The aim is to find the biaxial strain in the (10-10) plane at which Nb5C2N3 (R-3m) has a volume per atom of 11.082 Å³, to within 0.009 Å³. I use PET-MAD-S 1.6 in UPET 0.3.1. Available settings: -1, -0.5, 0, +0.5 and +1 %. Calculations at other settings are not possible.

Run one, at +1 %: 11.269 Å³. My current result is too high, and stretching a crystal usually gives it more volume. I therefore chose +0.5 % and obtained 11.223 Å³. From a straight line through the last two points, the target lies at roughly -1.03 %. I use -1 % and get 11.080 Å³. It matches the target of 11.082 Å³ within the tolerance. Search complete.

The table below lists every run described above, in the order I made them.

| strain (%) | volume per atom (Å³) |
|---|---|
| 1 | 11.269 |
| 0.5 | 11.223 |
| -1 | 11.080 |